The mean nearest-neighbour distance of LiMnO2 (Pmmn) is to be brought to 1.9610 Å, within 0.0010 Å, by choosing the biaxial strain in the (010) plane. Calculations use PBEsol in SIESTA. Only the settings 0, +0.5, +1 and +1.5 % are available for calculation.

Starting at +1 %, the result is 1.9535 Å.

The last result was too low. The relevant physical fact is that stretching a crystal usually moves its atoms apart. Accordingly, +1.5 % was chosen next. This run gave 1.9606 Å.

This result matches the target of 1.9610 Å within the tolerance. The search ends here, after two runs.